Selecting from crystals that contain magnesium by their effective hole mass

Here we search among 9 crystals that contain magnesium for one with an effective hole mass of 1.24 mₑ, within 0.04 mₑ. Each candidate is calculated in turn with HSE06 in the unnamed plane-wave code. The calculations start from structures that had already been relaxed with r2SCAN.

For each candidate, the band gap is available from previous calculations and is listed below.

| candidate | band gap (eV) |
|---|---|
| MgSnPb2Te4 (P2/m) | 0.4 |
| MgAg2SnS4 (I-42m) | 1.6 |
| SrMgO2 (Cmcm) | 5.2 |
| Mg2Ge2Sb3P (C2) | 1.2 |
| La2MgSiO6 (R-3) | 5.4 |
| La2MgHfO6 (R-3) | 6.3 |
| MgPb2Te2Se (I4/mmm) | 1.1 |
| MgSn2Pb3Te6 (C2/m) | 0.9 |
| MgAg2SnSe4 (I-42m) | 1.0 |

For crystals that contain magnesium, earlier results suggest that the effective hole mass is mostly larger where the band gap is larger. We let this guide the search.

For the first candidate, Mg2Ge2Sb3P, the calculation gives 0.17 mₑ. The value is too low. SrMgO2 has a larger band gap, namely 5.2 eV, so it comes next, giving 1.24 mₑ. Its value matches the target of 1.24 mₑ within the tolerance, so this is the crystal the search was meant to find.